The question was at which biaxial strain in the (001) plane the in-plane stress of Zn3HgS4 (P-4m2) reaches -1.952 GPa, within 0.200 GPa. I answered it with r2SCAN calculations in the unnamed code. Runs are possible at -2.4, -1.2, +1.2 and +2.4 % and at no setting in between.

At -1.2 %, the first result was -0.968 GPa.
With the current value too high, and given that more stretching needs more tensile stress, the sensible next step was -2.4 %. It produced -2.017 GPa.
This lands close enough to the target of -1.952 GPa, and the search ended after two runs.